### Screening crystals that contain gallium by band gap

Which of these 16 crystals that contain gallium has a band gap of 1.033 eV, to within 0.080 eV? We find out by calculating candidates one after another with PBE in the unnamed code. Here is the mean nearest-neighbour distance of each candidate, taken from earlier calculations:

| candidate | structure | mean nearest-neighbour distance (Å) |
|---|---|---|
| Al2Ga3In3N8 | Cm | 1.978 |
| YScGaN3 | Imm2 | 2.212 |
| YGa2N3 | P-3m1 | 2.226 |
| GaInSb2 | C2/m | 2.949 |
| GaAlP2 | Ima2 | 2.383 |
| GaIn3S6 | R3 | 2.526 |
| YGaIn2O6 | R3 | 2.084 |
| Cr2GaAuO4 | C2/m | 2.025 |
| GaInSbN | P222_1 | 2.299 |
| Ga4Sb2AsP | Pm | 2.496 |
| AlGa4Sb5 | I-4m2 | 2.692 |
| AlGaInN3 | Cm | 1.959 |
| AlGaSb4N6 | Cm | 1.994 |
| Ga3InSb2As2 | Fmm2 | 2.586 |
| Ga3InSb4 | Amm2 | 2.714 |
| LuGaO3 | R3c | 2.008 |

The choice is guided by earlier results for crystals that contain gallium, where a larger mean nearest-neighbour distance usually came with a smaller band gap.

For the first candidate, LuGaO3, the band gap is 3.097 eV.

Above target, so on to Ga3InSb4, where the mean nearest-neighbour distance is larger (2.714 Å). It gives 0.000 eV.

A straight line through the last two results puts the target at a mean nearest-neighbour distance of about 2.479 Å. Of the crystals left, Ga4Sb2AsP comes nearest, at 2.496 Å, and it gives 0.000 eV.

Too low. Next is YGaIn2O6, whose mean nearest-neighbour distance is smaller at 2.084 Å, and it gives 2.018 eV.

A linear estimate from the last two points lands at about 2.285 Å for mean nearest-neighbour distance. The closest remaining candidate is GaInSbN (2.299 Å), which gives 0.000 eV.

The straight line through the two most recent results hits the target at about 2.189 Å in mean nearest-neighbour distance. Nearest remaining is YScGaN3, at 2.212 Å, giving 0.990 eV.

The search is done, since this crystal is the match. Total: six runs.